### Search over share of Ge replaced by Sn for a target lattice parameter a in SiGe3 (P-4m2)

The target is a lattice parameter a of 4.30 Å for SiGe3 (P-4m2), within 0.02 Å. To find the share of Ge replaced by Sn that gives it, runs with PET-MAD-S 1.6 in UPET were made. Calculations can only be run at 0, 33.3, 66.7, 83.3 and 100 %.

A first run at 0 % results in 3.97 Å. Because the opening run already used the outermost setting and came out too low, the search could move in one direction only. The next run used 33.3 %, with the result 4.14 Å. Drawing a straight line through the last two results puts the target near 65 %, so the next run is at 66.7 %. It gives 4.30 Å. That is close enough to 4.30 Å, so the search stops after three runs.